Which of 12 crystals that contain indium has a minimum optical phonon frequency of 170.66 cm⁻¹, within 5.00 cm⁻¹? We calculate the minimum optical phonon frequency for one candidate at a time with PBE in VASP. The mean nearest-neighbour distance of every candidate is known from earlier calculations. The table lists them.

```
candidate,structure,mean nearest-neighbour distance (Å)
AlIn4As5,Cm,2.616
Al5InN6,P31m,1.920
InHF2,P4/mmm,1.994
CsInI2,P-3m1,3.663
Sc2InN3,Immm,2.248
LuInO3,P3m1,2.199
AlInPt5,P4/mmm,2.615
In3SbAsN,P3m1,2.474
Ga3In3SbAs5,Pm,2.570
LiIn,Fd-3m,2.987
ScAl2InN4,P-42m,1.983
In3AsPN,Cm,2.346
```

Among crystals that contain indium, those with a larger mean nearest-neighbour distance mostly have a lower minimum optical phonon frequency, according to earlier results. The search follows this. Starting with AlIn4As5, we obtain 46.16 cm⁻¹. That is too low. So we take a crystal with a smaller mean nearest-neighbour distance: Al5InN6, at 1.920 Å. It gives 168.68 cm⁻¹. The target was 170.66 cm⁻¹, and this crystal meets it. We stop after two runs.